To establish the strain along [100] under uniaxial stress that gives Ta3N5 (Cmcm) a transverse strain of -1.066 %, within 0.100 %, a series of PET-OMAD-S calculations is run in UPET 0.3.1. Calculations are available only at -3, -1.5, +1.5 and +3 %.

The search begins at -3 %, where the result is 1.076 %. A crystal that is stretched in one direction usually shrinks across it, as is known. As the value so far is too high, the search continues with +1.5 %, which produces -0.525 %.

A straight line through the two most recent results suggests the target near +3.0 %. The closest available setting is at +3 %, and there the value is -1.033 %. The value is thus close enough to the target of -1.066 %, and the search concludes.